Using SevenNet with SevenNet-0, we change the strain along [001] under uniaxial stress for BaSrTiSnO6 (Pmmm) until its volume per atom lies within 0.005 Å³ of 13.595 Å³. You can run the calculation at 0, +0.5, +1 and +1.5 %, but at no other setting.

Starting point: +0.5 %, giving 13.523 Å³. The value so far is too low. Since stretching a crystal usually gives it more volume, the next setting is +1.5 %, which gives 13.593 Å³. The result is close enough to 13.595 Å³, and the search ends here.